This entry records a search among 12 crystals of space group I4/mmm for a transverse speed of sound of 2.00 km/s, within 0.07 km/s. I run PBEsol in the unnamed plane-wave code for one candidate at a time.

The mean nearest-neighbour distance of each candidate is known from earlier calculations:

| candidate | mean nearest-neighbour distance (Å) |
|---|---|
| K2Na3Br5 | 2.973 |
| Pb3Te2S | 3.033 |
| Ba3In2O5F2 | 2.335 |
| W3Ge4 | 2.639 |
| AlCd2Cu5 | 2.547 |
| MnFe2Pt5 | 2.703 |
| ThAl8Fe4 | 2.587 |
| Pd8Mo | 2.686 |
| Ta2Mo3 | 2.730 |
| Ti3Cu2 | 2.603 |
| Al3Fe4 | 2.457 |
| Ru8W | 2.661 |

The choice is guided by earlier results for crystals of space group I4/mmm, where a larger mean nearest-neighbour distance has mostly come with a lower transverse speed of sound.

The first candidate is Al3Fe4, and its transverse speed of sound comes out as 3.40 km/s. Too high, so I move to a larger mean nearest-neighbour distance and pick Ta2Mo3 (2.730 Å). The result is 2.83 km/s. That is too high, so I take a crystal with a larger mean nearest-neighbour distance: K2Na3Br5, with 2.973 Å. It gives 1.79 km/s. I made three runs in total and stop here. The mean nearest-neighbour distance of the wanted crystal should lie between 2.730 Å and 2.973 Å, according to the results and the guiding rule, yet no candidate left to try falls between those values. The closest I came was 1.79 km/s, for K2Na3Br5.